To find which of 16 crystals that contain gadolinium reaches a formation energy of -0.643 eV/atom to within 0.100 eV/atom, candidates were calculated in turn using MACE-MPA-0 as implemented in MACE 0.3.16.

The table below lists the candidates together with their volume per atom, taken from earlier calculations.

```
candidate                  volume per atom (Å³)
GdPt2Si2 (I4/mmm)                          17.5
GdGa2InO6 (Cm)                             13.0
GdCuAs2 (P4/nmm)                           19.4
GdY2SbC (P4/mmm)                           23.7
GdLuO3 (P-3m1)                             13.5
GdTiO3 (cubic perovskite)                  12.0
Gd2O3 (R-3c)                               15.6
GdBi2BrO4 (P4/mmm)                         18.1
Gd2BiO2 (I4/mmm)                           21.2
GdPtSn2 (P4/mmm)                           22.6
LaGdCuO4 (Cmcm)                            13.8
GdGa3B4O12 (R32)                           10.0
GdSc3O6 (Cm)                               14.3
GdTaO4 (P2/c)                              13.0
Gd4BiSbO4 (Pmmn)                           20.7
GdYAl2O6 (R32)                             10.5
```

Among crystals that contain gadolinium, a larger volume per atom has in earlier results mostly gone with a higher formation energy, which served as a guide in choosing the next candidate.

1. The first candidate is GdYAl2O6, whose formation energy comes out as -3.427 eV/atom.
2. As the value is below the target, Gd4BiSbO4 is chosen next for its larger volume per atom of 20.7 Å³, and it gives -2.757 eV/atom.
3. The result lies below the target, and the search moves to a larger volume per atom. For GdY2SbC (23.7 Å³) the calculation yields -0.666 eV/atom.

This crystal is therefore the one that was sought, and the search ended there.